Searching over the biaxial strain in the (001) plane for a wanted volume per atom of Ti3SiO8 (P2/m)

At which biaxial strain in the (001) plane does the volume per atom of Ti3SiO8 (P2/m) reach 9.91 Å³? We allow a tolerance of 0.02 Å³ and find the answer with PET-OMat-S calculations in UPET. It helps to know from the start that runs are possible only at -3.6, -2.4, -1.2 and 0 % and at no setting in between.

The first run, at −2.4 %, gives 9.80 Å³. The value so far is too low. We know that stretching a crystal usually gives it more volume, so the next setting should lie on the side this points to. We try 0 %, which gives 10.03 Å³. The last two runs define a straight line, and that line reaches the target near −1.3 %. The closest setting on offer is −1.2 %. It gives 9.91 Å³. We have reached 9.91 Å³ within the tolerance, and the search ends here.